## Finding the pressure that gives HfSiC2 (P6_3mc) a chosen volume per atom

At which pressure does the volume per atom of HfSiC2 (P6_3mc) reach 12.808 Å³, within 0.030 Å³? WC calculations in SIESTA answer this. Only 0, 2.5, 5, 7.5 and 10 GPa are available as settings for the runs.

A first run at 7.5 GPa returns 12.651 Å³.

We know that pressure lowers the volume per atom. With the current value too low, this points to 5 GPa, which yields 12.812 Å³. With this run the target 12.808 Å³ is met within the tolerance. The search is complete after two runs.